How to find the share of Ti replaced by Sn that gives TiO2 (P6_3/mmc) a wanted mean nearest-neighbour distance

Here we search for the share of Ti replaced by Sn that gives TiO2 (P6_3/mmc) a mean nearest-neighbour distance of 1.9404 Å, with a tolerance of 0.0060 Å, by running MACE-MPA-0 calculations in MACE. Runs are available at 0, 25, 50, 75 and 100 % and at no other settings.

We start at 50 % and get 1.8363 Å. That is too low. With one run we cannot yet tell which way to go, so we try 100 % next and get 1.9410 Å.

That is within the tolerance, and no further runs are needed. An interpolation between the runs puts the exact target of 1.9404 Å at about 99.7 %.